Which of 9 crystals that contain hafnium reaches a formation energy of -1.386 eV/atom, within 0.090 eV/atom? We answer this with r2SCAN in VASP 6.6.1, calculating one candidate at a time.

Below, we list the mean atomic mass that is already known for each candidate.

```
candidate,structure,mean atomic mass (u)
Hf2SiGeO8,I-4m2,48.8
Hf2TiNbO8,I-42m,52.1
ZrHf2TiN2,Amm2,87.3
Hf4NiPt3Ge4,R3m,137.4
HfTi3NbN5,Imm2,48.5
CaHfN2,R-3m,61.6
BaSrHfSnO6,P4/mmm,61.8
ZrHfW2N4,I-4m2,86.7
KHf2BiO6,Amm2,70.1
```

For crystals that contain hafnium, earlier results link a higher mean atomic mass to a higher formation energy in most cases, and the choice of the next candidate follows this trend. The search begins with CaHfN2, which gives -1.888 eV/atom. Too low, so we choose KHf2BiO6, whose mean atomic mass is higher at 70.1 u. Its result is -2.977 eV/atom. The rule of thumb fails for KHf2BiO6, whose result moves away from the target. Other factors besides the mean atomic mass matter. To raise the value, the next candidate is Hf4NiPt3Ge4, with a higher mean atomic mass of 137.4 u. It gives -1.007 eV/atom. To bring the value down, the next candidate is ZrHf2TiN2, with a lower mean atomic mass of 87.3 u. It gives -1.407 eV/atom. This crystal reaches the target of -1.386 eV/atom within the tolerance, and the search stops.